Among 17 crystals of three elements, the aim is a shear modulus of 78.46 GPa within 3.00 GPa. Candidates are calculated one after another with SevenNet-l3i5 in SevenNet. Earlier calculations give the following values of mean nearest-neighbour distance for the candidates.

| candidate | structure | mean nearest-neighbour distance (Å) |
|---|---|---|
| Rh3Si2Se2 | R-3m | 2.44 |
| LiTaO3 | R3c | 1.96 |
| Fe5Ni3B4 | Pm | 2.08 |
| KHgCl3 | cubic perovskite | 2.89 |
| Ta2WN3 | R32 | 2.20 |
| B4BiP3 | Amm2 | 2.03 |
| Sc3CuO | Pm-3m | 2.34 |
| Ta3CrO8 | Immm | 2.01 |
| FeCo2Pt | Cm | 2.42 |
| MgZnPd | Imma | 2.69 |
| VAlFe2 | Heusler | 2.47 |
| ZnCu3O4 | Pm-3m | 2.13 |
| Nb4VN5 | I4/m | 2.12 |
| Ni5CuSn6 | P-3m1 | 2.57 |
| CoNi2Ru | Cc | 2.48 |
| GaAlP2 | P4/mmm | 2.54 |
| FeCo3B2 | Fmm2 | 2.13 |

Guiding the choice is a trend seen in earlier results for crystals of three elements: a larger mean nearest-neighbour distance mostly goes with a lower shear modulus.

The first candidate is Ni5CuSn6, with a shear modulus of 22.20 GPa.

With the value below the target, Nb4VN5 is tried next for its smaller mean nearest-neighbour distance of 2.12 Å. The result is 79.15 GPa.

With this crystal found, the search is complete after two runs.